The goal here is to find, among 11 films with (11-20) faces, one with an electron affinity of 4.10 eV, within 0.04 eV. Candidates were calculated one after another with SCAN in VASP 6.6.1. Structures were relaxed with PBE first, and the properties were then calculated on those fixed structures with a different method. The band gap of each candidate is known from earlier calculations and listed below.

```
candidate        crystal structure    film  band gap (eV)
BeSnAs2(11-20)                 R3m   8.0 Å           0.50
KBiO3(11-20)                  R-3c   6.0 Å           0.38
Al2BAs3(11-20)                P3m1   7.7 Å           1.10
GaInSbAs(11-20)               P3m1   8.7 Å           1.10
MgZnSeS(11-20)                P3m1  10.1 Å           2.92
SiC(11-20)                   P-6m2  10.8 Å           0.81
In2PN(11-20)                  P3m1   9.7 Å           0.44
CdS(11-20)                wurtzite  10.5 Å           2.07
AlGa2As3(11-20)               P3m1  10.2 Å           1.04
CdSiN2(11-20)                  R3m   9.5 Å           0.49
MgCdSeS(11-20)                P3m1   8.4 Å           2.53
```

Earlier data on films with (11-20) faces point the way here. Those with a larger band gap mostly show a smaller electron affinity. The first candidate is KBiO3(11-20), whose electron affinity comes out at 5.63 eV. Since the value is too high, the next candidate should have a larger band gap. That is MgCdSeS(11-20), at 2.53 eV, and it yields 3.82 eV. The last two results, joined by a straight line, suggest a band gap of about 2.20 eV. The nearest candidate still available is CdS(11-20) at 2.07 eV. It gives 4.27 eV. No match found. The guiding rule and the data gathered point to a band gap from 2.07 eV to 2.53 eV, and none of the remaining candidates has one in that interval. Closest so far: CdS(11-20), with 4.27 eV.